### Finding the biaxial strain in the (001) plane that gives ZrHfO4 (P-4m2) a chosen minimum direct gap

At which biaxial strain in the (001) plane does ZrHfO4 (P-4m2) reach a minimum direct gap of 4.88 eV, within 0.02 eV? We answer this with mBJ+SOC calculations in VASP 6.6.1. Structural relaxation was done separately, with PBE. The available settings are 0, +1, +2 and +3 %, and runs are limited to these.

At +1 %, the first result is 5.28 eV. The value is above the target. With only one point, the direction is unclear, so we try +2 % and get 5.08 eV.

Next, a linear estimate: about +3.0 %. The nearest available setting is +3 %, and it gives 4.88 eV. Since this falls within the tolerance, no further run is needed.